Target: a distance to the site's neighbours of 2.46 Å for SiGe7 (R3), within 0.01 Å, reached by adjusting the share of Ge replaced by Sb. Method: PET-OMAD-S, in UPET 0.3.1. We can perform runs at 0, 3.57, 7.14 and 14.29 %, but at no other settings.

At 7.14 %, the starting point, the calculation gives 2.68 Å. This is too high. One run does not show which way to move, so a second run is made at 0 %. It gives 2.46 Å. The result lies close enough to the target of 2.46 Å, and the search stops after two runs.